The task is to find the biaxial strain in the (100) plane at which Ta2VC3 (Immm) has a mean nearest-neighbour distance of 2.1747 Å. A result within 0.0008 Å counts. We use PET-OMat-S in UPET. The available settings are -1.5, -0.75, 0, +0.75 and +1.5 %. No values in between can be computed here.

We begin with a run at +1.5 %. It returns 2.1821 Å. Physics tells us that stretching a crystal usually moves its atoms apart. The value is too high, so we step to +0.75 %. The result is 2.1793 Å. Draw a straight line through the last two runs. It reaches the target at about -0.48 %. The nearest available setting is -0.75 %. It gives 2.1751 Å. That meets the tolerance. No further runs are needed.